# InSe (R3m): the biaxial strain in the (10-10) plane that gives a chosen band gap

For InSe (R3m), the biaxial strain in the (10-10) plane is sought at which the band gap equals 0.854 eV to within 0.004 eV. The runs use r2SCAN+D3(BJ) in VASP. Calculations can be done at -2.4, -1.2, 0, +1.2 and +2.4 % and at no other setting.

A first calculation at -1.2 % yields 0.796 eV.
The value is too low. Since a single run does not show the direction, a second one follows at -2.4 % and gives 0.764 eV.
A linear estimate from the last two runs puts the target at about +1.0 %. The nearest available setting, +1.2 %, gives 0.841 eV.
Since the last step fell short, the next run goes further, to +2.4 %, and gives 0.853 eV.
This agrees with 0.854 eV to within the tolerance, and the search is complete.

The runs discussed so far appear in the table below, in chronological order.

| strain (%) | band gap (eV) |
|---|---|
| -1.2 | 0.796 |
| -2.4 | 0.764 |
| 1.2 | 0.841 |
| 2.4 | 0.853 |